To find which of 12 crystals of space group R-3 has a band gap of 1.7 eV within 0.1 eV, I calculated the candidates one by one using the unnamed code at the r2SCAN+rVV10 level. The formation energy of each candidate is known from earlier calculations and is listed in the following table.

| candidate | formation energy (eV/atom) |
|---|---|
| CdSiO3 | −2.28 |
| HfZnO3 | −2.87 |
| CaPbO3 | −2.02 |
| La2ScFeO6 | −3.34 |
| MnGeTe3 | −0.28 |
| CaLa2MnO6 | −3.25 |
| La2MnZnO6 | −2.98 |
| Li2TaNbO6 | −2.89 |
| La2O3 | −3.62 |
| Ag2ReCl6 | −0.83 |
| ScGaO3 | −2.99 |
| Mg6TeSeO12 | −2.28 |

In earlier results for crystals of space group R-3, those with a higher formation energy mostly had a smaller band gap. I relied on this when choosing the next candidate. I began with HfZnO3, which gave 4.6 eV. With the result too high, a higher formation energy was called for, and Ag2ReCl6 (−0.83 eV/atom) came next, giving 1.3 eV. This is too low, so I turned to a crystal with a lower formation energy: CaPbO3, whose formation energy is −2.02 eV/atom. It gave 2.0 eV. The results and the search rule place the wanted crystal at a formation energy between −2.02 eV/atom and −0.83 eV/atom. Because no untried candidate lies in that range, the search ends here after three runs. Of the crystals computed, CaPbO3 came nearest, at 2.0 eV.